I sought, among 10 crystals that contain zinc, a crystal with a density of 4.536 g/cm³ within 0.400 g/cm³. The density was computed with r2SCAN in GPAW, one candidate at a time. The table below gives the mean atomic mass of every candidate, which was known before the search began.

```json
[
  {"candidate": "ZnCo6P4 (P-6m2)", "mean atomic mass (u)": 49},
  {"candidate": "Zn6P3IBr2 (P31m)", "mean atomic mass (u)": 64},
  {"candidate": "MgZn3O4 (Amm2)", "mean atomic mass (u)": 36},
  {"candidate": "ZrZn3 (Fm-3m)", "mean atomic mass (u)": 72},
  {"candidate": "ZnCd2Br4F2 (I4/mmm)", "mean atomic mass (u)": 72},
  {"candidate": "ZnCd3Te3Se (Amm2)", "mean atomic mass (u)": 108},
  {"candidate": "Zn2CdHg2S5 (Imm2)", "mean atomic mass (u)": 80},
  {"candidate": "Hf4ZnPt (C2/m)", "mean atomic mass (u)": 162},
  {"candidate": "ZnAg2GeTe4 (I-4)", "mean atomic mass (u)": 108},
  {"candidate": "ZnIr (CsCl type)", "mean atomic mass (u)": 129}
]
```

Earlier results for crystals that contain zinc show that those with a higher mean atomic mass mostly have a higher density. I use this to guide the choice of the next candidate. For ZnAg2GeTe4, the first candidate, I obtain 5.912 g/cm³. The result is above the target. Moving to a lower mean atomic mass, I took Zn2CdHg2S5, at 80 u, which gives 5.789 g/cm³. As the value is too high, I went on to ZrZn3, whose mean atomic mass of 72 u is lower. The calculation gives 7.474 g/cm³. Against the tendency I had assumed, ZrZn3 moves the value away from the target. This shows that the mean atomic mass does not determine everything. The search continues. Since the value exceeds the target, the next candidate should have a lower mean atomic mass. I chose ZnCo6P4 (49 u) and obtained 7.384 g/cm³. Too high. The next choice is therefore MgZn3O4, with a lower mean atomic mass of 36 u. Its result is 4.794 g/cm³. This crystal is the one sought, and five runs were enough to find it.